# Screening of crystals that contain tin for a target band gap

To identify a crystal with a band gap of 3.16 eV (tolerance 0.10 eV) among 13 crystals that contain tin, PBE calculations were run in FLEUR for one candidate at a time. Prior to these calculations, the structures were relaxed with PBEsol. The search was guided by the known mean atomic mass of each candidate, given in the table below.

```
candidate  structure  mean atomic mass (u)
GeSnO2        P2_1/m                  55.8
HfSnN2F2       P-4m2                  60.5
SnO2        I4_1/amd                  50.2
CoAg2Sn       P4/nmm                  98.3
Ag5AuSn2        Amm2                 121.7
Ca2TiSnO6       I4/m                  34.3
Ni3Sn2Bi2         Cm                 118.8
GeSn3O8         Immm                  46.4
Ba2TiSnO6      Fm-3m                  53.7
SnO2            Pbcn                  50.2
NiCuSn2         P3m1                  89.9
BaSn            Cmcm                 128.0
CdAu3Sn         P3m1                 164.4
```

Earlier results for crystals that contain tin had shown a tendency for those with a higher mean atomic mass to have a smaller band gap, and the search made use of this.

1. Starting with SnO2 (I4_1/amd), we obtained 1.59 eV.
2. Since the value fell short of the target, the next candidate had a lower mean atomic mass. This was Ca2TiSnO6 (34.3 u), which gave 3.20 eV.

This value agreed with the target of 3.16 eV within the tolerance, and the crystal was taken as the one sought.